# Looking for a target shear modulus among crystals of space group P4/mmm

Using PBE in the unnamed code, we calculate the shear modulus of 11 crystals of space group P4/mmm one by one until one comes within 3 GPa of 26 GPa.

Earlier calculations give the mean nearest-neighbour distance for each candidate:

```
candidate   mean nearest-neighbour distance (Å)
Mg6Zn2BN                                 2.3602
RbKBr2                                   3.5500
NaSc2CuTe4                               2.9363
TiAlC2                                   2.1533
LaHf2CuO6                                2.2096
LaZr2CuO6                                2.2202
LaTi2CuO6                                2.0903
BaSrGe2O6                                2.1035
Fe2NiRu                                  2.5084
Al2CoPt                                  2.5465
WSO6                                     1.7831
```

Among crystals of space group P4/mmm, a larger mean nearest-neighbour distance has mostly gone together with a lower shear modulus in earlier results, which helps guide the choice here.

First up is RbKBr2, with a shear modulus of 7 GPa.

That is too low. The next candidate, NaSc2CuTe4, has a smaller mean nearest-neighbour distance (2.9363 Å) and gives 26 GPa.

This is close enough to the target of 26 GPa, so the search ends with this crystal after two runs.